Target: a density of states near the Fermi level of 1.045 states/eV per atom, within 0.005 states/eV per atom, for ThFe2 (cubic Laves). Setting varied: pressure. Method: r2SCAN in VASP. Calculations are available only at 0, 3, 6, 9 and 12 GPa.

At 0 GPa, the first run yields 1.155 states/eV per atom. Starting from an end of the range gave a value that was too high. All remaining settings lie on one side, and 6 GPa is next. The result is 1.067 states/eV per atom.

The last step went the right way but not far enough. The next run, further on at 12 GPa, gives 1.031 states/eV per atom. Drawing a straight line through the last two points puts the target near 9.7 GPa. At 9 GPa, the nearest available setting, the value is 1.043 states/eV per atom. That result meets the target of 1.045 states/eV per atom within the tolerance. The search stops after four runs.